This search covers 10 crystals of space group Amm2. It looks for a band gap of 3.658 eV, within 0.200 eV. Each run is an HSE06 calculation in VASP for a single candidate. The geometries come from a prior relaxation with r2SCAN. The mean atomic mass is available for all candidates. The table shows it.

<table>
<tr><th>candidate</th><th>mean atomic mass (u)</th></tr>
<tr><td>Ag2HgSnSe2S2</td><td>94.6</td></tr>
<tr><td>Cu4Hg2GeSnSe8</td><td>92.4</td></tr>
<tr><td>PtRu2W</td><td>145.3</td></tr>
<tr><td>Zr3TiO8</td><td>37.5</td></tr>
<tr><td>CaTi2PbO6</td><td>43.9</td></tr>
<tr><td>YSc3In2N6</td><td>44.8</td></tr>
<tr><td>Li5PS4Cl2</td><td>22.1</td></tr>
<tr><td>MgCd3O4</td><td>53.2</td></tr>
<tr><td>MgZnCd2O4</td><td>47.3</td></tr>
<tr><td>Ag2HgSnTe4</td><td>130.7</td></tr>
</table>

For crystals of space group Amm2, earlier results link the mean atomic mass to the band gap. A higher mean atomic mass mostly means a smaller band gap. Candidates are chosen accordingly. First, Li5PS4Cl2 is tried. Its band gap is 3.958 eV. Since the value is too high, Zr3TiO8 follows. Its mean atomic mass of 37.5 u is higher. The calculation gives 4.375 eV. Zr3TiO8 did not bring the result closer. The mean atomic mass is only a rough guide. Since the value is too high, MgCd3O4 follows. Its mean atomic mass of 53.2 u is higher. The calculation gives 1.701 eV. The target should lie near a mean atomic mass of 41.7 u, by a straight line through the last two results. CaTi2PbO6 has 43.9 u, the nearest value left. The calculation gives 3.637 eV. The tolerance is met. This crystal is the result of the search.